Finding the share of Si replaced by Ge that gives NaGaSi2O6 (C2/c) a chosen lattice parameter a

At what share of Si replaced by Ge does the lattice parameter a of NaGaSi2O6 (C2/c) come to 10.0116 Å, within 0.0200 Å? I answered this with MACE-MPA-0 calculations in MACE. The calculations were limited to the settings 0, 25, 50, 75 and 100 %. Any answer therefore refers to one of these values rather than to a point in between.

Starting at 25 % gives a value of 9.8051 Å. This is too low. One result is not enough to tell which way to move, so a second run was done at 0 %, and it gives 9.7126 Å. A linear estimate from the last two runs puts the target at roughly 81 %, so the next run was at 75 %, the closest setting available. It gives 10.0006 Å. This lies close enough to the target of 10.0116 Å, and the search was therefore stopped after three runs.